## Solution: a crystal among crystals that contain nitrogen with a set estimated Vickers hardness

Among 10 crystals that contain nitrogen, we look for one with an estimated Vickers hardness within 0.4 GPa of 14.6 GPa. Calculations with SevenNet-0 in SevenNet are run for one candidate at a time.

The bulk modulus of the candidates, from earlier calculations, is as follows.

| candidate | bulk modulus (GPa) |
|---|---|
| AlGaPN (Pmm2) | 87 |
| AlGaInN3 (Cm) | 165 |
| GaN (zinc blende) | 183 |
| AlGaInN3 (Cc) | 167 |
| Si3Sn3N8 (C2) | 153 |
| InN (zinc blende) | 116 |
| Si3Ge2SnN8 (C2) | 204 |
| GaInAsN (R3m) | 70 |
| B2PN (I-42d) | 170 |
| BN (zinc blende) | 374 |

Among crystals that contain nitrogen, a higher bulk modulus mostly goes with a higher estimated Vickers hardness, according to earlier results. We use this to choose the next candidate. For the first candidate, GaN, the calculation gives 12.8 GPa. To bring the value up, we pick a crystal whose bulk modulus is higher: Si3Ge2SnN8, at 204 GPa. The result is 13.9 GPa. This is too low, so the next candidate should have a higher bulk modulus: BN, with 374 GPa. It gives 35.9 GPa. Across three runs, no crystal was found that meets the requirement. The reasoning is as follows: the rule and the results gathered so far point to a bulk modulus between 204 GPa and 374 GPa, but none of the candidates still untried has a value in that window. The closest result was obtained for Si3Ge2SnN8, namely 13.9 GPa.